### Looking through crystals of three elements for a given estimated Vickers hardness

I used PBE in the unnamed plane-wave code to find which of 10 crystals of three elements reaches an estimated Vickers hardness of 24.45 GPa. The tolerance was 0.50 GPa, and each run covered one candidate. Each candidate's bulk modulus is known from earlier calculations, as follows:

```
candidate,structure,bulk modulus (GPa)
Si7SnC8,Pm,198.28
Ga5In3N8,P3m1,146.43
In2AsP,R3m,53.51
GaInSb2,P-4m2,40.19
GaIn2Sb3,Imm2,38.95
GaAlN2,P-4m2,182.72
Ga3InN4,P3m1,154.02
Al2AsP,P-4m2,74.74
InAlSb2,P-4m2,42.54
GaAlAs2,Pmn2_1,64.18
```

The choice was guided by earlier results for crystals of three elements. In those, a higher bulk modulus mostly came with a higher estimated Vickers hardness. The first candidate is GaInSb2. Its estimated Vickers hardness comes out as 3.44 GPa. The value is too low. Next came Si7SnC8, with a higher bulk modulus of 198.28 GPa. That gives 24.55 GPa. That settles it, after two runs in total.